Our goal is to find, among 15 crystals of two elements, a crystal with a transverse speed of sound of 2.850 km/s, to within 0.100 km/s. The transverse speed of sound is calculated with MACE-MPA-0 in MACE 0.3.16, one candidate at a time.

Each candidate's mean nearest-neighbour distance is already known from earlier calculations, and the table collects them:

| candidate | mean nearest-neighbour distance (Å) |
|---|---|
| La7Co3 (P6_3mc) | 2.8187 |
| NbMo7 (C2/m) | 2.7390 |
| ThIr2 (cubic Laves) | 2.8825 |
| GaP (NiAs type) | 2.5765 |
| Al5Cu (P2/m) | 2.7323 |
| Fe3Ni2 (Immm) | 2.5121 |
| MgAl (WC type) | 3.0018 |
| CuPt (P4/mmm) | 2.6635 |
| Si11Ge (Cm) | 2.3703 |
| HfC (rock salt) | 2.3253 |
| Si3Sb4 (Fd-3m) | 2.6690 |
| SnO2 (P4_2/mnm) | 2.0861 |
| FeCo7 (Cmm2) | 2.4784 |
| Ta3Mo5 (Im-3m) | 2.7824 |
| NbN (WC type) | 2.2341 |

Among crystals of two elements, earlier results show that a larger mean nearest-neighbour distance mostly comes with a lower transverse speed of sound. This guides which candidate we try next. The first candidate is GaP, which gives 2.454 km/s. With the value below the target, FeCo7 is tried next for its smaller mean nearest-neighbour distance of 2.4784 Å. The result is 2.924 km/s. This is the one, so we stop the search here.